From a set of 10 point defects in crystals that contain selenium, a crystal with a change in volume per atom of 0.620 %, allowing a deviation of 0.090 %, is to be found. Each candidate is calculated individually in UPET at the PET-OMat-S+D3(BJ) level. For each candidate, the distance to the site's neighbours obtained in earlier calculations is shown below.

| candidate | crystal structure | defect | mean distance to neighbours (Å) |
|---|---|---|---|
| WMo3TeSe7 | Cm | As-doped, cell of 24 atoms | 2.5656 |
| Ag2HgSiTe2Se2 | C2 | Al-doped, cell of 32 atoms | 2.5974 |
| MgZn3SeS3 | R3m | Ga-doped, cell of 32 atoms | 2.3470 |
| W4SeS7 | P3m1 | Nb-doped, cell of 48 atoms | 2.4479 |
| W3MoSe6S2 | P3m1 | I-doped, cell of 36 atoms | 2.7550 |
| WMoTe2Se2 | P3m1 | S-doped, cell of 24 atoms | 2.4156 |
| ZrSnSe2S2 | P3m1 | N-doped, cell of 24 atoms | 2.1835 |
| In4Te2SeS | P3m1 | P-doped, −1% biaxial strain in the (0001) plane, cell of 32 atoms | 2.5074 |
| Sb4Te3Se3 | Pm | 8.33% Cl | 2.9418 |
| Mo2Se3S | P3m1 | W-doped, cell of 24 atoms | 2.5231 |

Earlier results for point defects in crystals that contain selenium show that those with a larger distance to the site's neighbours mostly have a larger change in volume per atom. This is used to guide the choice of candidates.

A first calculation is made for S-doped WMoTe2Se2, yielding -1.552 %. A larger distance to the site's neighbours is sought in the next candidate because the last result lies below the target. This leads to Sb4Te3Se3 with 8.33% Cl, with 2.9418 Å, which gives 0.601 %. This is within the tolerance around the target of 0.620 %, so this crystal is the one sought. The search is ended after two runs.